This search asks which pressure gives SrZrFe2O6 (P4/mmm) a mean nearest-neighbour distance of 1.9544 Å, with a tolerance of 0.0020 Å. The answer comes from a series of calculations with LDA in VASP. Only 0, 3, 6 and 9 GPa are available as settings for the runs, and any answer must be chosen from among them.

The first run is made at 0 GPa and gives a value of 1.9752 Å.

Because the current value is too high, we need to push it the other way. Here a basic physical fact helps: pressure usually brings the atoms closer together. Following it, we choose 6 GPa and obtain 1.9582 Å.

That step helped, though not enough. Going further, to 9 GPa, we get 1.9497 Å.

No setting hits the target 1.9544 Å within the tolerance. It lies between the results for 6 GPa and 9 GPa, two neighbouring settings, and 6 GPa is the nearer of them, with 1.9582 Å. A straight line between those two results would meet the target at about 7.3 GPa.